**Pressure as a handle on the minimum direct gap of LuYSi2O7 (C2)**

What we want is the pressure at which LuYSi2O7 (C2) has a minimum direct gap of 4.780 eV, give or take 0.004 eV. To find it, we run PBEsol calculations in VASP 6.6.1. The runs available to us cover 0, 1.5, 3, 4.5 and 6 GPa, and nothing in between.

First we try 6 GPa, which gives 4.795 eV.

Look at where we started: an end of the range, and the value was already too high. Only one direction is left, so we go to 3 GPa, which gives 4.763 eV.

A linear estimate from the last two runs points to about 4.6 GPa. Taking the nearest available setting, 4.5 GPa, we get 4.781 eV.

Close enough to 4.780 eV, and the search ends after three runs.

Below is every run from the steps above, kept in the order they happened.

| pressure (GPa) | minimum direct gap (eV) |
|---|---|
| 6 | 4.795 |
| 3 | 4.763 |
| 4.5 | 4.781 |